This page records a search among 10 crystals of space group Cmmm that contain molybdenum for a linear thermal expansion coefficient at 300 K of 4.8 ×10⁻⁶/K, with a tolerance of 0.1 ×10⁻⁶/K. Each candidate is calculated in turn with PBEsol in VASP.

From previous calculations, the formation energy of each candidate is as follows.

| candidate | formation energy (eV/atom) |
|---|---|
| NbMo3 | -0.06 |
| TiMo3 | -0.07 |
| NbWMo2 | -0.06 |
| VMo | -0.10 |
| WMo | 0.00 |
| TaNbMo2 | -0.10 |
| TaMo3 | -0.07 |
| NbMo | -0.09 |
| TiMo | -0.09 |
| AlMo | -0.12 |

In earlier work on crystals of space group Cmmm that contain molybdenum, the linear thermal expansion coefficient at 300 K has generally been smaller where the formation energy is higher, so we pick candidates with that in mind.

1. A first calculation, for TiMo, yields a linear thermal expansion coefficient at 300 K of 7.8 ×10⁻⁶/K.
2. This is above the target, so we move to a crystal with a higher formation energy, namely WMo (0.00 eV/atom), which gives 4.7 ×10⁻⁶/K.

This is the crystal in question, found after two runs.